# Finding a crystal with a target maximum zone-centre phonon frequency without LO shift among crystals of three elements

We have 11 crystals of three elements and want one with a maximum zone-centre phonon frequency without LO shift of 496 cm⁻¹, give or take 20 cm⁻¹. Each candidate gets its own PET-OMAD-S calculation in UPET.

From earlier calculations, the bulk modulus of each candidate is known. The values are as follows.

| candidate | structure | bulk modulus (GPa) |
|---|---|---|
| ZrTiGe2 | P4/mmm | 114.38 |
| ZrTi2N3 | P2/m | 259.53 |
| Hf3CN2 | I4/mmm | 251.62 |
| CuAuSn2 | P-3m1 | 85.04 |
| Hf2AlC | R-3m | 123.15 |
| HfPdPb | half-Heusler | 111.83 |
| In3As2P | I-4m2 | 55.91 |
| AlCuAg | half-Heusler | 94.22 |
| TaNb2N3 | R32 | 302.45 |
| SrAu2Si2 | I4/mmm | 93.03 |
| TiTaN2 | P-3m1 | 285.18 |

For crystals of three elements, earlier results link the two properties: where the bulk modulus is higher, the maximum zone-centre phonon frequency without LO shift is mostly higher too. That pattern steers the search.

We begin with HfPdPb, which gives 176 cm⁻¹.

To raise the value, we try TiTaN2, with a bulk modulus of 285.18 GPa, which is higher. It returns 497 cm⁻¹.

The result meets the target of 496 cm⁻¹, so this crystal is the answer.